**ZrTi3Si2Ge2 (Pm): adjusting biaxial strain in the (010) plane to obtain a required density**

This brief records a search for the biaxial strain in the (010) plane that brings the density of ZrTi3Si2Ge2 (Pm) to 5.52 g/cm³, to within 0.01 g/cm³, using r2SCAN as implemented in VASP. The admissible settings are limited to -1.6, -0.8, 0, +0.8 and +1.6 %.

The search begins at -0.8 %, which gives 5.68 g/cm³. At this stage the result is too high. It is known that stretching a crystal usually lowers its density. The search therefore moves to 0 %, where the value is 5.62 g/cm³.

From the last two runs, a linear estimate puts the target at approximately +1.33 %. The nearest setting that can be used is +1.6 %, which gives 5.50 g/cm³. The results at 0 % and +1.6 % enclose the target. The next run, at +0.8 %, gives 5.56 g/cm³. Between +0.8 % and +1.6 %, two neighbouring settings, the result passes through the target of 5.52 g/cm³. Neither setting, however, gives a value within the tolerance, so the search finds no match. The nearest value is 5.50 g/cm³, obtained with +1.6 %. Interpolating linearly gives an estimate of about +1.33 % for the target.